### On the biaxial strain in the (001) plane required for a chosen density in TiN (rock salt)

This study identifies, by calculation, the biaxial strain in the (001) plane required for the density of TiN (rock salt) to equal 5.32 g/cm³ within 0.01 g/cm³. All runs use r2SCAN+rVV10 as implemented in the unnamed code. Runs are available exclusively at -0.75, 0, +0.75 and +1.5 %, and no intermediate settings were examined.

The first calculation, at 0 %, gives 5.45 g/cm³. The present value is too high. Because stretching a crystal usually lowers its density, the appropriate next setting is +0.75 %, and this yields 5.39 g/cm³.

The last two runs, joined by a straight line, indicate a setting of about +1.62 %. The nearest available choice is +1.5 %, returning 5.32 g/cm³. Agreement with 5.32 g/cm³ is thus achieved within the tolerance, concluding the search after three runs.

The runs described above are listed below in the order in which they were carried out.

```
strain (%)	density (g/cm³)
0	5.45
0.75	5.39
1.5	5.32
```